Here is the search for a formation energy of -2.13 eV/atom, within 0.10 eV/atom, among 16 crystals that contain magnesium. The formation energy was calculated for one candidate at a time, with PBE in VASP 6.6.1.

Here are the candidates with their mean atomic mass, which we already know:

```
candidate             mean atomic mass (u)
MgZnCdS3 (Cmc2_1)                     49.7
Mg4Hf2SiSnN8 (P1)                     44.6
Mg2MnIn (Heusler)                     54.6
Mg5Te4S (R3m)                         66.4
CaMg3F8 (Pm-3m)                       22.1
Mg7Ta (Fm-3m)                         43.9
Mg2TiSiO6 (R3)                        22.1
Ba3Mg2Ta3Sb10 (Amm2)                 123.4
MgAuSn (P6_3mc)                      113.3
K4Mg2Ni6Au (R-3m)                     58.0
BaMg2AsP (P4mm)                       58.4
MgZn2Cd2S5 (C2/m)                     54.0
MgZn5Al3GaO12 (Cm)                    31.5
Dy2MgNi2 (P4/mbm)                     93.3
Li4Mg8GaAg3 (Pm-3m)                   38.5
Mg9ZnCd2O12 (C2/m)                    29.2
```

For crystals that contain magnesium, previous results suggest that where the mean atomic mass is higher, the formation energy is mostly higher too. I let that guide the search.

MgZn2Cd2S5 was calculated first and gave a formation energy of -0.65 eV/atom.

Being above the target, this pointed towards a lower mean atomic mass, so I took CaMg3F8 next, with a mean atomic mass of 22.1 u, and got -3.48 eV/atom.

A linear estimate from the last two points suggests a mean atomic mass of roughly 37.3 u. The closest remaining candidate is Li4Mg8GaAg3 at 38.5 u, which gave -0.22 eV/atom.

A linear estimate based on the last two runs points to a mean atomic mass of about 28.9 u, so I took Mg9ZnCd2O12, whose mean atomic mass of 29.2 u is the nearest remaining. It gave -2.29 eV/atom.

Going by a straight line through the last two results, the target should lie at a mean atomic mass near 29.9 u. I chose MgZn5Al3GaO12 (31.5 u), the closest of those not yet tried, and got -2.06 eV/atom.

This crystal fits the target, so no further candidates needed checking.